### Finding the biaxial strain in the (11-20) plane that gives Mg2Zn3CdO6 (P3m1) a chosen minimum direct gap

At what biaxial strain in the (11-20) plane does the minimum direct gap of Mg2Zn3CdO6 (P3m1) come to 0.999 eV, within 0.010 eV? I answered this with PBE calculations in Quantum ESPRESSO. It should be said that runs could only be carried out at -1, 0, +1 and +2 %, and no intermediate settings were considered.

At 0 %, the first calculation gives 1.214 eV. This is too high. One result is not enough to tell which way to move, so a second run was done at +1 %, and it gives 1.108 eV. The last two runs, joined by a straight line, point to about +2.0 %. At +2 %, the closest setting to that, the value is 1.002 eV. Since this is within the tolerance, the search stopped at this point, having taken three runs.